# A target bulk modulus among crystals that contain magnesium

Which crystal, of 13 crystals that contain magnesium, reaches a bulk modulus of 72.78 GPa, within 4.00 GPa? Candidates are calculated singly with MACE-MPA-0 in MACE. Each candidate's formation energy is already known from earlier calculations, as listed below.

```
candidate,structure,formation energy (eV/atom)
Mg2HgS3,P3m1,-0.98
Mg4SiSnO8,P3m1,-2.55
Mg3ZnO4,P4/mmm,-2.48
BaLi2MgAsPO8,P3,-2.49
MgZnHgO3,P3m1,-1.50
Mg9Zn2CdO12,C2/m,-2.44
Mg3Zn5Te8,Pm,-0.64
Mg3CdCu4O8,Pm,-1.41
Mg2ZnCdS2O2,Pm,-1.52
Mg4HfSiO8,F-43m,-2.98
MgGa2P2,R-3m,-0.39
Mg2AlCuTe4,I-42m,-0.62
MgAg2SiS4,Aem2,-0.65
```

In earlier results for crystals that contain magnesium, formation energy and bulk modulus mostly move in opposite directions. A candidate with a higher formation energy is therefore expected to have a lower bulk modulus. For Mg4SiSnO8, the first candidate, the bulk modulus comes out as 96.44 GPa. That is too high, so the next candidate has a higher formation energy: Mg9Zn2CdO12, at -2.44 eV/atom. It gives 148.67 GPa. The result of Mg9Zn2CdO12 is further from the target, not closer. So more than the formation energy is at work. The search goes on. Since the value is too high, Mg3Zn5Te8 is tried next for its higher formation energy of -0.64 eV/atom. It gives 41.91 GPa. A straight line through the last two results puts the target at a formation energy of about -1.16 eV/atom. Mg2HgS3 comes nearest among those left, at -0.98 eV/atom, and gives 53.52 GPa. A linear estimate from the last two results gives a formation energy of about -1.54 eV/atom. The closest remaining candidate is Mg2ZnCdS2O2, with -1.52 eV/atom. It gives 71.87 GPa. A match. Search finished after five runs.